The task is to find, among 9 crystals that contain lithium, a crystal with a density of 1.6 g/cm³, within 0.1 g/cm³. Candidates are calculated one at a time with PBE+D3 in CP2K. The table below gives the known mean atomic mass of each candidate.

```
candidate	mean atomic mass (u)
LiAlBr4 (P-4m2)	59
Na3Li5Se4 (P-43m)	35
Li4In2SbAs (P4/mmm)	57
Li2ZnCl4 (spinel)	32
BaSrLi2B6S12 (P1)	31
LiCu (R-3m)	35
LiP2HO6 (R32)	17
LiHO (P4/nmm)	8
LiCl (CsCl type)	21
```

Among crystals that contain lithium, those with a higher mean atomic mass have mostly had a higher density in earlier results, and the search uses this as a guide. For LiCl, the first candidate, the density comes out as 2.0 g/cm³. The result is too high. The next candidate, LiP2HO6, has a lower mean atomic mass (17 u) and gives 4.0 g/cm³. The result of LiP2HO6 did not follow the working rule and moved away from the target. Other factors besides the mean atomic mass are involved, and further candidates are calculated. With the result too high, the search turns to a lower mean atomic mass. LiHO, with 8 u, gives 1.6 g/cm³. This matches the target within the tolerance, so this crystal is the one sought.